### Finding the biaxial strain in its plane that gives Zr2Se3S (single layer) a target band gap

Question: at which biaxial strain in its plane does the band gap of Zr2Se3S (single layer) come to 0.57 eV, within 0.04 eV? I answer it with PBEsol calculations in VASP. My choice is limited to -3, -1.5, 0, +1.5 and +3 %.

I start at -1.5 %. It gives 0.17 eV.

The value is too low, and one run gives no direction. Second run at +1.5 %: 0.56 eV.

That meets the target: +1.5 %, with 0.56 eV.